### Finding the share of Se replaced by S that gives GeSnSe4 (single layer) a prescribed band gap

For GeSnSe4 (single layer), the band gap depends on the share of Se replaced by S. The aim is to find the setting that gives 0.96 eV within a tolerance of 0.04 eV, and PBEsol calculations in VASP 6.6.1 are used for this. The settings at which a calculation may be performed are restricted to 0, 37.5, 50, 87.5 and 100 %.

The search is begun at 0 %, where 0.22 eV is found. The value from the first run, made at a limiting setting, is too low. The search is thus confined to one side, and 50 % is tried next, giving 0.41 eV. As the previous step was correct in direction but short of the target, the next run is made at 87.5 %, giving 0.81 eV. The last step went in the right direction but not far enough, so the setting is moved further, to 100 %. This gives 0.95 eV. This value is accepted, as it lies within the tolerance of the target.